To establish the strain along [010] under uniaxial stress that gives InPO4 (Pnma) a transverse strain of -0.675 %, within 0.070 %, a series of LDA calculations is run in CP2K. Calculations are available only at -2.4, -1.2, +1.2 and +2.4 %.

At -1.2 %, the starting point, the calculation gives 0.324 %.

So far the result is too high. It is known that a crystal that is stretched in one direction usually shrinks across it. The search therefore moves to +1.2 %, and the result there is -0.327 %.

On a linear estimate from the last two points, the target would be met at about +2.5 %. A run at +2.4 %, the nearest setting available, gives -0.647 %.

This satisfies the tolerance. The search therefore ends, having required three runs in total.

The following table gives all runs in the order in which they were made.

| strain (%) | transverse strain (%) |
|---|---|
| -1.2 | 0.324 |
| 1.2 | -0.327 |
| 2.4 | -0.647 |